# Search over biaxial strain in the (001) plane for the target mean nearest-neighbour distance of HfWO4 (Cmmm)

At which biaxial strain in the (001) plane does the mean nearest-neighbour distance of HfWO4 (Cmmm) come to 2.033 Å, within 0.002 Å? Calculations with PBE in Quantum ESPRESSO 7.5 answer this. Only the settings -2.4, -1.2, 0, +1.2 and +2.4 % can be run.

At 0 %, the first result is 2.045 Å. Value so far: too high. Known behaviour: stretching a crystal usually moves its atoms apart. Next setting: −1.2 %, result 2.036 Å. Continuing in the same direction, the run at −2.4 % gives 2.028 Å. The results for the adjacent settings −2.4 % and −1.2 % enclose 2.033 Å, yet each lies outside the tolerance. The closest result belongs to −1.2 % and amounts to 2.036 Å. Joining the two results by a straight line gives an estimate of about −1.7 % for the target.